Finding the biaxial strain in the (001) plane that gives Ti2ZnPd (P4/mmm) a chosen mean nearest-neighbour distance

I tried to determine the biaxial strain in the (001) plane at which Ti2ZnPd (P4/mmm) reaches a mean nearest-neighbour distance of 2.687 Å, allowing a deviation of 0.001 Å. All runs were done with PBEsol in the unnamed plane-wave code. My calculations are limited to the settings -3, -2, -1 and 0 %.

For a starting point I chose 0 %. This gave 2.696 Å. The value so far was too high. Since stretching a crystal usually moves its atoms apart, I moved to -2 %, which gave 2.687 Å. At -2 % I got 2.687 Å, which meets the target, so the search ended here after two runs.